We require the biaxial strain in the (0001) plane that brings the density of ZnCd3Se4 (P3m1) to 5.73 g/cm³ (tolerance 0.01 g/cm³). Runs were made with VASP 6.6.1 at the PBEsol level. Runs are limited to -2.25, -1.5, -0.75 and 0 %, and no intermediate settings are available.

The first run, at 0 %, gives 5.58 g/cm³. The result stands too low, and stretching a crystal usually lowers its density. On that basis −1.5 % is chosen next and gives 5.68 g/cm³. The last two runs, joined by a straight line, point to about −2.25 %. The run at −2.25 %, the nearest available, gives 5.73 g/cm³. This meets the target of 5.73 g/cm³ within tolerance. The search is complete after three runs.